At which biaxial strain in the (0001) plane does the in-plane stress of Al2AsP (R3m) come to 1.6 GPa, within 0.2 GPa? This is answered by PET-OMat-S calculations carried out in UPET 0.3.1. Calculations can be carried out only at -1, -0.5, +0.5 and +1 %.

At −1 %, a value of −1.7 GPa is obtained. It is known that more stretching needs more tensile stress. With the current value too low, −0.5 % was therefore chosen next, and −0.8 GPa was obtained. A linear estimate from the last two runs puts the target near +0.83 %. At +1 %, the closest setting available, 1.6 GPa is obtained. This is within the tolerance, and the search ends.